### A crystal with a set volume per atom among crystals that contain zirconium

Search among 13 crystals that contain zirconium for a volume per atom of 12.0 Å³ within 0.3 Å³, calculating one candidate at a time with MACE-MPA-0 in MACE. The candidates, with mean atomic mass as already known:

\begin{tabular}{lr}
\hline
candidate & mean atomic mass (u) \\
\hline
LiZrNbCu (Pmm2) & 64 \\
ZrTiCrN3 (P3m1) & 39 \\
Zr2HfVO8 (C222) & 45 \\
ZrWSi (Ima2) & 101 \\
Zr5Bi3P (P6\_3/mcm) & 124 \\
Ba3ZrTi2O9 (P4mm) & 50 \\
ZrTaNb2N4 (P3m1) & 64 \\
Sr4ZrHf2TiO12 (P4/m) & 52 \\
Zr3Ti3WN7 (Cm) & 50 \\
Zr3N (R-3c) & 72 \\
Sr2ZrSnO6 (Fm-3m) & 48 \\
ZrRuAs (P-62m) & 89 \\
CaZrPd6Si4 (P6/mmm) & 74 \\
\hline
\end{tabular}

In earlier results for crystals that contain zirconium, the volume per atom is mostly larger when the mean atomic mass is higher. This is used to pick candidates. The first candidate, Zr5Bi3P, gives 22.1 Å³. The result is too high, so Sr2ZrSnO6 follows, its mean atomic mass lower at 48 u. Result 14.3 Å³. This is too high, so a crystal with a lower mean atomic mass is taken next: ZrTiCrN3, whose mean atomic mass is 39 u. It gives 10.0 Å³. The last two results, joined by a straight line, reach the target at a mean atomic mass of approximately 43 u. The next candidate is therefore Zr2HfVO8 (45 u), giving 13.9 Å³. The search ended without a match after four runs. From the results so far and the search rule, the wanted crystal should have a mean atomic mass between 39 u and 45 u, but no untried candidate falls in that range. The closest result was that of Zr2HfVO8, at 13.9 Å³.